The Young's modulus of GaAs (zinc blende) as a function of share of As replaced by P

This section follows a search for the share of As replaced by P at which the Young's modulus of GaAs (zinc blende) equals 82.7 GPa within 1.0 GPa, using GFN1-xTB in tblite. It is worth keeping in mind that the runs are limited to a fixed set of settings, namely 0, 25, 50 and 75 %.

We start at 25 % and obtain 75.9 GPa.
This value lies below the target. One run alone does not tell us in which direction to go, so we try 0 % next and obtain 69.1 GPa.
From a straight line through the two latest points, the target should lie near 50 %. The closest setting available, 50 %, yields 82.9 GPa.
With this value inside the tolerance, the search is complete after three runs.